At what strain along [100] under uniaxial stress does CdCu2SnTe4 (I-42m) reach a volume per atom of 29.405 Å³, within 0.010 Å³? I worked it out with PBEsol calculations in VASP 6.6.1. I can only run the calculations at -1.5, 0, +1.5 and +3 %, so the answer has to come from one of those settings.

My first run was at 0 %, which gives 29.507 Å³. The current value is too high. I went to -1.5 % because stretching a crystal usually gives it more volume, and that run returned 29.405 Å³. This is close enough to 29.405 Å³, so no further runs were needed.